## Step by step: choosing the pressure for a wanted volume per atom in PbTe (rock salt)

Suppose we need the volume per atom of PbTe (rock salt) to be 33.8 Å³, to within 0.1 Å³. At which pressure does that happen? Calculations with PBE in CP2K 2026.2 can tell us. For this question, the allowed settings are 0, 0.5, 1 and 2 GPa. A run at any other setting is not possible.

As a first run, we take 0 GPa. This gives 35.4 Å³. So far the value is too high. Since pressure lowers the volume per atom, the next setting should lie on the side this points to, so we try 1 GPa. It gives 34.5 Å³.

A straight line through the last two runs reaches the target at about 1.78 GPa. The nearest available setting is 2 GPa, which gives 33.8 Å³. That is within the tolerance of the target, so the search is finished.